# Which biaxial strain in the (0001) plane gives the wanted minimum direct gap for WSeS (P-3m1)

Question: at which biaxial strain in the (0001) plane does the minimum direct gap of WSeS (P-3m1) come to 1.43 eV, within 0.02 eV? I answer it with optB88-vdW calculations in CP2K 2026.2. The structures were relaxed beforehand with PBE+D3(BJ). My choice is limited to -2.4, -1.2, 0, +1.2 and +2.4 %.

Starting point +1.2 %. Result: 1.57 eV.
Above the target. To find the direction, I add a run at +2.4 %. It gives 1.44 eV.
This is close enough to 1.43 eV. The search ends after two runs.